### The basal-plane phonon-limited resistivity at 300 K of crystals that contain scandium and the search for a target value

The task is to find, among 12 crystals that contain scandium, a crystal with a basal-plane phonon-limited resistivity at 300 K of 88.06 μΩ cm within 2.00 μΩ cm. We calculate one candidate after another with PBEsol, using the unnamed code. Earlier calculations supply the Drude plasma energy for all candidates, and I list them here.

<table>
<tr><th>candidate</th><th>Drude plasma energy (eV)</th></tr>
<tr><td>Sc2N (I4_1/amd)</td><td>2.8</td></tr>
<tr><td>ScAg2 (I4/mmm)</td><td>4.4</td></tr>
<tr><td>Sc2SeS (R-3m)</td><td>4.0</td></tr>
<tr><td>Sc2PSe (R-3m)</td><td>4.6</td></tr>
<tr><td>ScZrN2 (P4/mmm)</td><td>6.7</td></tr>
<tr><td>Sc2O (I4_1/amd)</td><td>3.0</td></tr>
<tr><td>ScSe (NiAs type)</td><td>3.7</td></tr>
<tr><td>ScTe (NiAs type)</td><td>3.2</td></tr>
<tr><td>ScS (NiAs type)</td><td>4.0</td></tr>
<tr><td>Sc3Sb2S (P-3m1)</td><td>3.3</td></tr>
<tr><td>ScHfSn (P4/nmm)</td><td>3.0</td></tr>
<tr><td>ScB2 (P6/mmm)</td><td>5.7</td></tr>
</table>

For crystals that contain scandium, earlier results link a higher Drude plasma energy to a lower basal-plane phonon-limited resistivity at 300 K in most cases, and this guides the choice.

Our first calculation treats ScZrN2 and gives a basal-plane phonon-limited resistivity at 300 K of 9.98 μΩ cm. This is below the target, so we pick a crystal with a lower Drude plasma energy next: Sc2O, with a Drude plasma energy of 3.0 eV. It gives 60.73 μΩ cm. With the result below the target, we turn to a lower Drude plasma energy. The candidate Sc2N has a Drude plasma energy of 2.8 eV and gives 87.09 μΩ cm. The result falls within the tolerance, so this is the crystal the search is after.